This problem asks for the strain along [0001] under uniaxial stress that brings the mean nearest-neighbour distance of TiTaC2 (R-3m) to 2.2065 Å, within 0.0008 Å. Each run is a PET-OMat-S calculation in UPET. Runs are possible at -1, 0, +1 and +2 %, and at no intermediate or other setting.

The first run, at 0 %, gives 2.2012 Å. It is known that stretching a crystal usually moves its atoms apart. As the value so far is too low, the next setting lies on the side this indicates, and the run at +1 % gives 2.2050 Å. The result moved toward the target without reaching it, so +2 %, further on, is tried next. The result is 2.2091 Å. The target of 2.2065 Å lies between the results for +1 % and +2 %, which are neighbouring settings, but neither result is within the tolerance. The closer of the two is +1 %, with 2.2050 Å. A straight line between the two results reaches the target at about +1.4 %.